**Selection of a crystal with a prescribed effective hole mass from crystals that contain germanium**

Out of 9 crystals that contain germanium, the search looks for one with an effective hole mass of 3.9 mₑ ± 0.1 mₑ. Each candidate is calculated in turn with optB88-vdW in SIESTA 5.4.2.

For reference, the band gaps of the candidates, taken from earlier calculations, are as follows.

```json
[
  {"candidate": "Li2MoGeO6", "structure": "R-3", "band gap (eV)": 2.0},
  {"candidate": "ZnGeSnO4", "structure": "Imma", "band gap (eV)": 0.5},
  {"candidate": "CsGeI2Cl", "structure": "Pmm2", "band gap (eV)": 0.8},
  {"candidate": "GeSn3Se4", "structure": "Pm", "band gap (eV)": 0.7},
  {"candidate": "MgHg3Ge2Se8", "structure": "C2", "band gap (eV)": 0.4},
  {"candidate": "ZnGeN2", "structure": "R-3m", "band gap (eV)": 0.5},
  {"candidate": "Al2GeSe", "structure": "I-42d", "band gap (eV)": 1.3},
  {"candidate": "MgGeO3", "structure": "C2/c", "band gap (eV)": 2.6},
  {"candidate": "GeSnO3", "structure": "Amm2", "band gap (eV)": 0.9}
]
```

The search draws on a tendency seen in earlier results for crystals that contain germanium, where those with a larger band gap mostly also have a larger effective hole mass.

The first candidate is ZnGeSnO4, with an effective hole mass of 1.4 mₑ. Since the result is below target, Li2MoGeO6 is chosen for its larger band gap of 2.0 eV. It gives 2.1 mₑ. Too low, so the search moves to a larger band gap. MgGeO3, with 2.6 eV, gives 3.9 mₑ. This value lies within the tolerance, which identifies the crystal sought. The search stops after three runs.